## Choosing the pressure for HC2 (P2_1/c) to reach a set density

The question here is at which pressure the density of HC2 (P2_1/c) reaches 1.69 g/cm³, within 0.01 g/cm³. We answer it with r2SCAN+D3(BJ) calculations in the unnamed plane-wave code. The calculations are restricted to the following settings: 0, 1, 2 and 3 GPa.

At 0 GPa, the starting point, the result is 1.47 g/cm³. Because pressure raises the density, a result that is too low tells us which side of the range to try next. We therefore choose 1 GPa and obtain 1.56 g/cm³. Based on a linear estimate through the last two runs, the target should lie at about 2.4 GPa. At 2 GPa, the nearest available setting, the result is 1.63 g/cm³. Drawing a straight line through the two most recent points gives roughly 2.9 GPa for the target. The closest setting we can use is 3 GPa, and it yields 1.69 g/cm³. The result is close enough to the target of 1.69 g/cm³, and the search stops after four runs.